Finding the biaxial strain in the (001) plane that gives NaHO (Cmcm) its target minimum direct gap

At which biaxial strain in the (001) plane does the minimum direct gap of NaHO (Cmcm) hit 3.298 eV, within 0.020 eV? We find out by running r2SCAN calculations in GPAW 26.7.0. The choice is restricted to the settings we can actually run, which are 0, +1.5, +3 and +4.5 %.

Our first run is at 0 %. It comes out at 3.689 eV. Too high at the very first setting, which was already at the edge of the range. So the search can only continue on one side, and +1.5 % is the next stop. It returns 3.555 eV.

A linear estimate from the last two points puts the target near +4.4 %, so we run the closest setting, +4.5 %, and get 3.292 eV. Good enough: it is inside the tolerance band around 3.298 eV, so no further runs are needed.